The maximum atomic spin moment of Fe9CoPt2 (C2/m) depends on the biaxial strain in the (001) plane, and the task is to find the setting at which it equals 2.798 μB within 0.005 μB. All calculations use PBEsol in VASP. The calculations are possible at the settings 0, +1.5, +3 and +4.5 % and at no others.

Starting at 0 %, the calculation returns 2.698 μB. With the first run at an extreme setting and its value too low, all remaining choices lay on one side. Of these, +3 % was taken next. Its result was 2.767 μB. The last two runs define a straight line that crosses the target at about +4.3 %. Of the available settings, +4.5 % is closest, and it yields 2.797 μB. This is within the tolerance, and the search ends here after three runs.

Each of the runs mentioned above is listed in the table that follows, in the order of calculation.

```
strain (%)  max. spin moment of an atom (μB)
0                                      2.698
3                                      2.767
4.5                                    2.797
```